We want to find the strain along [001] under uniaxial stress at which the mean nearest-neighbour distance of AlNi3 (Cu3Au type) reaches 2.4660 Å, within 0.0010 Å. To answer this, we run PBEsol calculations in VASP. For this question, results are available only for 0, +0.8, +1.6 and +2.4 %.

The first run, at 0 %, gives 2.4882 Å. Too high at the first, end-of-range setting. That leaves settings on one side only. The next, +1.6 %, gives 2.4733 Å. If we draw a straight line through the last two results, it meets the target near +2.38 %. We therefore run at +2.4 %, the closest available setting, and obtain 2.4662 Å. That lies close enough to the target of 2.4660 Å, and the search is complete after three runs.

For reference, here are all of these runs again, in the order in which they were made.

```
strain (%),mean nearest-neighbour distance (Å)
0,2.4882
1.6,2.4733
2.4,2.4662
```